### Finding the strain along [001] under uniaxial stress that gives PbTiO3 (P4mm) a chosen volume per atom

Calculations with PBE in VASP seek the strain along [001] under uniaxial stress at which the volume per atom of PbTiO3 (P4mm) equals 14.025 Å³, within 0.010 Å³. The possible settings are -2.25, -1.5, -0.75 and 0 %. Values between them were not calculated.

The search starts at 0 %. This gives 14.052 Å³. The result so far was too high. Since stretching a crystal usually gives it more volume, the next run used −0.75 %. It gave 13.986 Å³. No available setting met the tolerance. The target of 14.025 Å³ lies between the results for −0.75 % and 0 %, but neither is close enough. The closer result came from 0 %, with 14.052 Å³. A straight line between the two results reaches 14.025 Å³ at about −0.31 %.